# Pressure needed for a target lattice parameter a of HfVSi4 (Amm2)

Task: set the pressure so that the lattice parameter a of HfVSi4 (Amm2) is 3.562 Å, within 0.004 Å. Method: PBE. Program: the unnamed code. The choice of setting is limited to 0, 5, 10 and 20 GPa.

At 0 GPa, the first run gives 3.605 Å.

Result so far: too high. From physics, pressure usually shortens the lattice parameters. The search therefore continues with 10 GPa, which gives 3.559 Å.

This lies within the tolerance. The search is complete after two runs.